Selecting among crystals that contain fluorine by band gap

The aim is to find, among 12 crystals that contain fluorine, one whose band gap equals 7.11 eV within 0.30 eV. Candidates are calculated one at a time with LDA, using SIESTA.

Earlier calculations provide the formation energy of each candidate, listed as follows.

| candidate | structure | formation energy (eV/atom) |
|---|---|---|
| NbSe2F | Amm2 | -1.19 |
| RbY2AgF8 | P2/m | -3.71 |
| Cd2NF | R-3m | -0.77 |
| AlSnS2F | P4/mmm | -1.59 |
| AlTlF4 | P4/mmm | -3.27 |
| NaMgF3 | Pnma | -3.68 |
| Ag2BrF | P4/mmm | -0.71 |
| ZnAgF3 | cubic perovskite | -1.95 |
| SrCaF4 | Imma | -4.38 |
| MgCd2F6 | P-3m1 | -2.92 |
| NaMgF3 | cubic perovskite | -3.61 |
| KCuF3 | cubic perovskite | -2.41 |

Earlier results for crystals that contain fluorine show that those with a higher formation energy mostly have a smaller band gap. This guides the choice of candidates.

NaMgF3 (cubic perovskite) is calculated first and gives a band gap of 6.00 eV. Since the result falls short of the target, the next candidate has a lower formation energy. This is SrCaF4 (-4.38 eV/atom), which gives 6.87 eV. This crystal meets the target, and no further candidates are examined.